Which share of As replaced by Sb gives the target mean nearest-neighbour distance in GaInAsP (Cm)

Runs in UPET with PET-OMAD-S are used to find the share of As replaced by Sb at which the mean nearest-neighbour distance of GaInAsP (Cm) comes to 2.483 Å, to within 0.003 Å. Calculations are limited to 0, 33.3, 66.7 and 100 %.

The search begins at 100 %, which gives 2.504 Å. The first run used the setting at one end of the range, and its value was too high. Only settings on one side remain, so 33.3 % is next. It gives 2.474 Å. On a linear estimate the target lies at about 53 %. The nearest setting that can be used is 66.7 %. It gives 2.482 Å. This lies close enough to the target of 2.483 Å, and the search stops after three runs.

The runs so far, listed in the order in which they were carried out.

| share replaced (%) | mean nearest-neighbour distance (Å) |
|---|---|
| 100 | 2.504 |
| 33.3 | 2.474 |
| 66.7 | 2.482 |